## Search over biaxial strain in the (001) plane for a target density in NbMo3SeS7 (Pm)

Calculations with rev-vdW-DF2 in VASP were used to determine at which biaxial strain in the (001) plane the density of NbMo3SeS7 (Pm) comes to 5.135 g/cm³, within 0.020 g/cm³. Runs are available at -3, -1.5, 0, +1.5 and +3 % and at no other settings, which means the setting in question can only be one of these.

A first calculation at −3 % yields 5.394 g/cm³. It is known that stretching a crystal usually lowers its density. With the current value too high, this pointed the search toward 0 %, and the run there gave 5.141 g/cm³. That is close enough to 5.135 g/cm³ to fall within the tolerance, and no further runs were needed.